The question here is which strain along [100] under uniaxial stress sets the transverse strain of Si2GeO6 (C2) to 0.289 %, within 0.030 %, and we answer it with PBE calculations in GPAW 26.7.0. Calculations are possible at -1.5, -0.75, +0.75 and +1.5 % and at no intermediate or further settings.

Our first run uses +1.5 % and returns -0.277 %. The current result is too low. It is known that a crystal that is stretched in one direction usually shrinks across it. The search accordingly steps to -0.75 %, where the value becomes 0.146 %.

A straight line through the last two runs reaches the target at about -1.51 %. The nearest available setting is -1.5 %, and it gives 0.309 %. The value falls within the tolerance, and the search concludes here.